I ran PBE in VASP 6.6.1 to find the pressure at which SiSbAsO7 (P6_3) reaches a mean nearest-neighbour distance of 1.7440 Å. The tolerance was 0.0020 Å. Any run would have to use one of 0, 5, 10 and 20 GPa.

I started at 0 GPa. That gives 1.7637 Å.

The current value is too high. The relevant fact here is that pressure usually brings the atoms closer together. Following it, the next setting is 5 GPa. That run gives 1.7532 Å.

A straight line through the last two runs reaches the target at about 9.4 GPa. The nearest available setting is 10 GPa, which gives 1.7433 Å.

This one is within the tolerance. The search is finished.

This table gives each run in the order I made it.

```
pressure (GPa),mean nearest-neighbour distance (Å)
0,1.7637
5,1.7532
10,1.7433
```